**Finding the pressure that gives ZrHfS4 (P-3m1) its wanted lattice parameter a**

At which pressure does the lattice parameter a of ZrHfS4 (P-3m1) reach 3.582 Å, within 0.003 Å? Calculations with PBE+D3(BJ) in VASP answer this. The available runs use 0, 1, 2 and 4 GPa, and nothing lies in between.

A first run at 0 GPa returns 3.616 Å. The current result is too high. Since pressure usually shortens the lattice parameters, the next run moves to 1 GPa, which gives 3.600 Å. A linear estimate gives about 2.1 GPa. Since 2 GPa is the nearest available setting, we run it and get 3.584 Å. The result falls within the tolerance, which completes the search.